Of 10 crystals of space group P6_3mc, one is sought whose volume per atom is 33.3 Å³, within 0.5 Å³. Runs use r2SCAN+D4 in VASP 6.6.1, one candidate after another. The mean atomic mass of each candidate is already known and is listed below.

| candidate | mean atomic mass (u) |
|---|---|
| GaInS2 | 62.2 |
| Ga2InP3 | 57.9 |
| Al2TeSe | 65.1 |
| In2TeSe | 109.1 |
| BiTeI | 154.5 |
| Ga2TeSe | 86.5 |
| Ga2InSb3 | 103.3 |
| Ga2SeS | 62.6 |
| Ga2InAs3 | 79.8 |
| SiC | 20.0 |

Earlier results suggest a rule for crystals of space group P6_3mc. Those with a higher mean atomic mass mostly show a larger volume per atom, and the next candidate is picked accordingly.

Starting with Al2TeSe, the result is 28.3 Å³.

Below the target, so the search moves to a higher mean atomic mass. Ga2TeSe, with 86.5 u, gives 27.6 Å³.

For Ga2TeSe, the result moved away from the target rather than towards it. Mean atomic mass is therefore not the whole story. The search continues. Since the value is too low, In2TeSe is chosen for its higher mean atomic mass of 109.1 u. Its result is 33.1 Å³.

This crystal is the one sought. The search is complete after three runs.